Using VASP with PBEsol, effective electron mass is calculated candidate by candidate to find which of 15 crystals of three elements reaches 0.41 mₑ within 0.04 mₑ. Previously calculated values of the minimum direct gap for all candidates are collected in the table that follows.

| candidate | structure | minimum direct gap (eV) |
|---|---|---|
| AlBN2 | Pca2_1 | 4.31 |
| ZnBeS2 | I-42d | 2.98 |
| Ge3SnO8 | P2 | 1.64 |
| Y2Si2O7 | P2_1/m | 5.30 |
| CsReS4 | I4_1/amd | 0.98 |
| ZnBeO2 | I-42d | 2.71 |
| Sc2GaN3 | Immm | 1.64 |
| HfPN3 | Amm2 | 0.77 |
| MnCO3 | R-3c | 2.11 |
| ZnSiN2 | P3m1 | 0.72 |
| Cs3Bi7Se12 | Cm | 0.55 |
| CuSbS2 | P3m1 | 0.41 |
| LuTlTe2 | I4/mcm | 0.89 |
| K2BrCl | C2/m | 4.53 |
| Sc3SbO6 | R3 | 2.72 |

Among crystals of three elements, a larger minimum direct gap has mostly gone with a larger effective electron mass in earlier results. The choice of candidates follows this trend.

We begin with ZnSiN2, obtaining 0.23 mₑ. A larger minimum direct gap is needed, and Ge3SnO8 (1.64 eV) is calculated next, returning 0.20 mₑ. The result for Ge3SnO8 moved away from the target, against the rule of thumb, so minimum direct gap is not the only factor. The search continues. Next is ZnBeO2, whose minimum direct gap of 2.71 eV is larger. Its result is 0.36 mₑ. From a straight line through the two latest points, the target lies near a minimum direct gap of 3.04 eV. We calculate ZnBeS2, at 2.98 eV, and obtain 0.39 mₑ. With this, the crystal sought is found after four runs.